The task is to find the biaxial strain in the (100) plane that gives SiO2 (rutile) a minimum direct gap of 7.369 eV. The result may differ from the target by 0.060 eV. Each run uses G0W0@PBE in ABINIT 10.8.3. The geometries come from an earlier relaxation with PBEsol, a separate method. Runs can be carried out at -2, -1, 0, +1 and +2 % and at no other settings.

A first calculation at 0 % yields 7.921 eV. The result is above the target. A single run gives no direction. So a second run follows at -1 %, and it gives 8.194 eV. Drawing a straight line through the last two results gives about +2.0 % for the target. The nearest setting available is +2 %. It yields 7.389 eV. The result lies within the tolerance. The search took three runs in total.